Setting the minimum direct gap of BaZr2PbO6 (Amm2) by adjusting the biaxial strain in the (001) plane

Problem: find the biaxial strain in the (001) plane for which the minimum direct gap of BaZr2PbO6 (Amm2) is 3.610 eV, within 0.020 eV. Method: calculations with PBE, carried out in Quantum ESPRESSO. Before these calculations, the structures had been relaxed with PBEsol. Runs are possible at 0, +1.5, +3 and +4.5 % and at no other setting.

We start at 0 %. The result is 3.832 eV. Next comes +1.5 %, which gives 3.746 eV. It is chosen because the first run, made at the extreme setting, gave a value that was too high, so only settings on the opposite side are left to try. A linear estimate based on the last two runs gives about +3.9 %. Running at the nearest setting, +4.5 %, yields 3.403 eV. The linear estimate from the last two runs is about +2.7 %. The closest setting we can use is +3 %, and there the result is 3.600 eV. That result is close enough to 3.610 eV, and the search stops after four runs.